At which share of C replaced by Ge does the Debye temperature of C (diamond) reach 732.36 K, within 90.00 K? r2SCAN calculations in VASP 6.6.1 answer this. Calculations are available only at 0, 25, 50, 87.5 and 100 %.

At 87.5 %, the starting point, the result is 401.63 K.
The value lies below the target, and a probe at 100 % follows to find the direction. It returns 374.41 K.
The last step went the wrong way, so 50 %, on the other side, is next. It gives 750.76 K.
With this run the target of 732.36 K is reached within the tolerance, after three runs in all.